**The search for a specified minimum direct gap among crystals that contain phosphorus**

The task is to find, among 10 crystals that contain phosphorus, a crystal whose minimum direct gap is 0.4 eV, with a tolerance of 0.1 eV. Each candidate is calculated in turn using PBEsol in FLEUR. Before these calculations, the structures were relaxed with r2SCAN.

The table below gives the mean atomic mass of each candidate, which is known in advance.

```
candidate	mean atomic mass (u)
AgPN2 (I-42d)	41.71
Al3AsP2 (P3m1)	36.30
AlSiP (P3m1)	28.68
ZnSnP2 (I-42d)	61.51
Sr6BiPN2 (Fm-3m)	79.37
NaLi2P (Heusler)	16.96
Al2BP3 (P3m1)	26.28
BaMg2P2 (P-3m1)	49.58
Li4PH (I4_1/a)	9.96
InP (wurtzite)	72.90
```

Since earlier results for crystals that contain phosphorus show the minimum direct gap mostly to be smaller when the mean atomic mass is higher, the candidates are chosen with this in mind.

For the first candidate, ZnSnP2, the minimum direct gap comes out at 0.8 eV. Since the value exceeds the target, the next candidate should have a higher mean atomic mass. This is InP, at 72.90 u, which yields 0.6 eV. The result is above the target. We therefore move to a higher mean atomic mass and take Sr6BiPN2 (79.37 u), which gives 0.4 eV. This is the crystal that was sought, so the search stops after three runs.